This entry records a search among 11 arsenic-doped crystals that contain sulfur for a substitution energy of 1.82 eV, within 0.09 eV. I run r2SCAN+rVV10 in the unnamed plane-wave code for one candidate at a time.

From earlier calculations I already have the change in volume per atom for every candidate, listed below.

| candidate | crystal structure | defect | change in volume (%) |
|---|---|---|---|
| W2SeS3 | P-3m1 | As-doped, cell of 36 atoms | −0.601 |
| Mo4Te4Se3S | P3m1 | As-doped, cell of 36 atoms | −1.388 |
| Ga2TeS2 | I4_1md | As-doped, cell of 30 atoms | −0.739 |
| ZnCd3SeS3 | Pmm2 | As-doped, cell of 32 atoms | 0.683 |
| Ag2HgGeTe3S | Cm | As-doped, cell of 32 atoms | 0.590 |
| Mg3Pb4Se4S3 | R3m | As-doped, cell of 42 atoms | −0.394 |
| Cd2SeS | P4/nmm | As-doped, cell of 32 atoms | 0.615 |
| W2Mo2Te5Se2S | Cm | As-doped, cell of 24 atoms | −1.414 |
| Cu2ZnSnS4 | I-4 | As-doped, cell of 32 atoms | 2.488 |
| Mo2Te3S | P3m1 | As-doped, cell of 24 atoms | −1.542 |
| PdSeS | P2_1/c | As-doped, cell of 24 atoms | −3.988 |

Among arsenic-doped crystals that contain sulfur, a larger change in volume per atom has mostly gone with a higher substitution energy in earlier results, so I let that guide which candidate to try. Starting with As-doped Ag2HgGeTe3S, I obtain a substitution energy of 1.23 eV. The value falls short, so the next candidate is As-doped ZnCd3SeS3, with the larger change in volume per atom of 0.683 %. I get 2.67 eV. Too high, so I move to a smaller change in volume per atom and pick As-doped Cd2SeS (0.615 %). The result is 2.33 eV. I am closing this search without a match. From the results so far and the rule that guided the search, the crystal I am looking for should have a change in volume per atom between 0.590 % and 0.615 %, but none of the untried candidates falls in that range. The closest result was that of As-doped Cd2SeS, at 2.33 eV.